This search covers 14 crystals that contain lanthanum. The goal is a formation energy of -1.99 eV/atom within 0.10 eV/atom, and we calculate candidates one at a time using r2SCAN in VASP. Below is the volume per atom of each candidate, as found in earlier calculations.

| candidate | volume per atom (Å³) |
|---|---|
| LaLuYAlO6 (R3) | 13.345 |
| La4MgIn3Ag8 (Pm-3m) | 23.400 |
| La2TeSO2 (C2/m) | 21.616 |
| La2Zr2O7 (Fd-3m) | 14.362 |
| LiLaCdSb2 (Pmmm) | 26.329 |
| CsLaBi2O7 (P4/mmm) | 17.517 |
| LaScTiSnO6 (F-43m) | 12.712 |
| NaLaTi2O6 (P4/mmm) | 11.700 |
| LaYAu2O4 (P-6m2) | 17.970 |
| LaGaBi2Br3 (P4/mmm) | 34.250 |
| LaFeBi2O6 (R3) | 14.957 |
| LaAl4Bi3O12 (Im-3m) | 10.662 |
| La2TiZnO6 (R-3) | 12.311 |
| LaY3Te4O4 (C2) | 21.544 |

To pick the next candidate, it helps that in earlier results for crystals that contain lanthanum, those with a larger volume per atom mostly had a higher formation energy.

The search begins with CsLaBi2O7. Its formation energy is -1.72 eV/atom. The value lies above the target, and LaFeBi2O6, whose volume per atom of 14.957 Å³ is smaller, is tried next. The result is -1.92 eV/atom. That fits the target of -1.99 eV/atom, so this crystal is the answer.